For WGeO5 (I4mm), the pressure is varied until the density comes to 5.024 g/cm³ within 0.010 g/cm³, with each run calculated by PBEsol in ABINIT. At present, the calculations can be carried out at 0, 1.5, 3, 4.5 and 6 GPa only.

At 0 GPa, the first result is 4.968 g/cm³. At present the value is too low. Physics tells us that pressure raises the density, so 3 GPa comes next. Its result is 5.075 g/cm³.

A straight line through the last two runs reaches the target at about 1.6 GPa. The nearest available setting is 1.5 GPa, which gives 5.022 g/cm³. At 1.5 GPa, the result of 5.022 g/cm³ lies within the tolerance, so the search ends after three runs.